Finding the thickness of a film with (11-20) faces that gives MgCdS2 (P3m1) a set band gap

Task: find the thickness of a film with (11-20) faces at which MgCdS2 (P3m1) has a band gap of 2.997 eV ± 0.010 eV, using r2SCAN in the unnamed plane-wave code. No setting other than 6.1, 8.1, 10.2 and 12.2 Å can be run.

Starting point: 12.2 Å, giving 2.806 eV. Since the first run, at an extreme setting, came out too low, the search can only move in one direction. 8.1 Å is next and yields 2.999 eV. The result is close enough to 2.997 eV, and the search ends here.